The task is to locate the pressure at which Hf3Se5S (P3m1) reaches a mean nearest-neighbour distance of 2.6341 Å, with a tolerance of 0.0010 Å. Calculations were done with PBE+D3(BJ) in GPAW. Only the following settings can be checked: 0, 1, 2 and 4 GPa.

First, at 2 GPa: 2.6269 Å.
So far the value is too low, and pressure usually brings the atoms closer together. On that basis 0 GPa is next. Outcome: 2.6405 Å.
Drawing a straight line through the last two results puts the target near 0.9 GPa. At 1 GPa, the nearest setting available, the result is 2.6335 Å.
The result meets the target (2.6341 Å) within tolerance. Search complete.